# Lattice parameter c of Ga3InAs3N (Pmm2) as a function of share of Ga replaced by Al

The question addressed is at which share of Ga replaced by Al the lattice parameter c of Ga3InAs3N (Pmm2) comes to 5.452 Å, within 0.002 Å. It is answered with PET-OMAD-S calculations in UPET 0.3.1. Runs are restricted to 0, 16.7, 50, 83.3 and 100 %.

The first run, at 50 %, gives 5.460 Å. A second run at 100 % is needed, because the first value is too high and one run gives no direction. It yields 5.434 Å. The target is enclosed by the runs at 50 % and 100 %, so 83.3 % is calculated next and gives 5.451 Å. The target of 5.452 Å is thereby met within the tolerance. No further runs are needed.